**Silicon vacancies in crystals that contain tin: identification of a crystal with a specified defect formation energy**

Task: among 11 silicon vacancies in crystals that contain tin, find one with a defect formation energy of 2.7 eV ± 0.1 eV. Candidates are calculated one by one with LDA in CP2K.

The table below lists the outward shift of the neighbours for each candidate, as obtained in earlier calculations.

| candidate | crystal structure | defect | mean outward shift of neighbours (Å) |
|---|---|---|---|
| Si5Ge2SnC4 | Cm | Si vacancy (site 2 of 5), cell of 23 atoms | -0.5 |
| SiGeSn | P3m1 | Si vacancy (next to 3 Si and 1 Sn), cell of 23 atoms | -0.5 |
| Si3Sn | P-4m2 | Si vacancy (next to 2 Si and 2 Sn), cell of 31 atoms | -0.5 |
| Si5Ge3SnC3 | Cm | Si vacancy (site 1 of 5), cell of 23 atoms | 0.2 |
| Si7Sn | P-43m | Si vacancy (next to 3 Si and 1 Sn), cell of 31 atoms | -0.4 |
| Si4Ge3Sn | P3m1 | Si vacancy (next to 1 Ge and 3 Si), cell of 31 atoms | -0.6 |
| Si2GeSn | Pmm2 | Si vacancy (next to 2 Ge and 2 Si), +1.5% biaxial strain in the (001) plane, cell of 31 atoms | -0.2 |
| Si4Ge5Sn | R3m | Si vacancy (site 1 of 4), cell of 29 atoms | -0.3 |
| Si3Ge4Sn | P3m1 | Si vacancy (site 1 of 3), cell of 31 atoms | -0.1 |
| Si2Ge3Sn | P3m1 | Si vacancy (site 2 of 4), cell of 47 atoms | -0.6 |
| Si14GeSn | Cm | Si vacancy (site 5 of 10), cell of 31 atoms | -0.4 |

For silicon vacancies in crystals that contain tin, a larger outward shift of the neighbours has mostly been found together with a higher defect formation energy in earlier results. The next candidate was selected on this basis.

First run, the Si vacancy in Si7Sn: defect formation energy 2.5 eV. Below target, hence a candidate with a larger outward shift of the neighbours: the Si vacancy in Si2GeSn (outward shift of the neighbours -0.2 Å) gives 2.9 eV. Linear estimate: outward shift of the neighbours about -0.3 Å. The closest remaining candidate is the Si vacancy in Si4Ge5Sn, at -0.3 Å. Result: 2.7 eV. This matches the target within the tolerance, and the search ends with this crystal.